What we want is the pressure at which VCoSe4 (Cmmm) has a density of 6.72 g/cm³, give or take 0.03 g/cm³. To find it, we run PET-MAD-S 1.6 calculations in UPET 0.3.1. The runs available to us cover 0, 2.5, 5, 7.5 and 10 GPa, and nothing in between.

Starting with 0 GPa, the result is 6.17 g/cm³. Here is the reasoning. The value is too low, and pressure raises the density. Following that, we pick 5 GPa and get 6.46 g/cm³. A linear estimate from the last two runs points to about 9.5 GPa. Taking the nearest available setting, 10 GPa, we get 6.72 g/cm³. That is within the tolerance, so we stop.